Here is a search problem. For AlGaSbP (P3m1), at which thickness of a film with (11-20) faces does the ionisation energy come to 4.61 eV within 0.04 eV? The runs use PBEsol+D3(BJ) in GPAW. Before these calculations, the crystal structures had been relaxed with PBEsol. The available settings are limited to 4.1, 8.2, 12.3 and 16.4 Å.

At 12.3 Å, the first calculation gives 4.76 eV. That is too high. From one run we cannot tell which way to go, so we try 16.4 Å next. It gives 4.60 eV. That is within the tolerance of the target, so no further runs are needed.